Search for the shear strain between [1-100] and [11-20] that brings the mean nearest-neighbour distance of Zr2SN2 (P6_3/mmc) to 2.263 Å, within 0.001 Å. The values are calculated with r2SCAN in the unnamed code. Runs can be made only at 0, +0.75, +1.5 and +2.25 %. Settings in between cannot be run.

At +0.75 %, the first run gives 2.270 Å. A second run is needed to find the direction, since the value is too high. At +2.25 % it gives 2.263 Å. The tolerance is met. The search stops here.